Which of 10 crystals that contain gallium has an effective electron mass of 0.42 mₑ, within 0.01 mₑ? To answer this, we calculate the effective electron mass with GLLB-SC in GPAW, one candidate at a time. These calculations start from structures that had been relaxed with PBEsol, not with the method used for the values themselves.

We begin with what is already known. Earlier calculations provide the band gap for every candidate, and these values are collected here.

| candidate | structure | band gap (eV) |
|---|---|---|
| ScAl2GaN4 | P-42m | 5.0 |
| YScGa2O6 | P2_1/c | 4.6 |
| GaIn3N4 | C2/m | 0.8 |
| YScGaInN4 | P2/m | 0.8 |
| GaInBi2S6 | P-6m2 | 1.0 |
| GaAlN2 | R3m | 4.4 |
| Ga2O3 | P3_121 | 4.2 |
| GaPO4 | I-4 | 8.4 |
| Al2GaInN4 | P-42m | 3.3 |
| ScGaO3 | P6_3/mmc | 5.4 |

Since earlier results for crystals that contain gallium show that a larger band gap mostly goes with a larger effective electron mass, we can use the band gap to guide the choice.

First we calculate GaAlN2 and obtain 0.24 mₑ. As the value falls short of the target, a crystal with a larger band gap is chosen next. This is GaPO4, at 8.4 eV, and the result is 0.61 mₑ. Joining the last two results with a straight line points to a band gap near 6.3 eV. The closest remaining candidate is ScGaO3, at 5.4 eV, which yields 0.42 mₑ. Since the result lies within the tolerance of the target, this is the crystal we were searching for.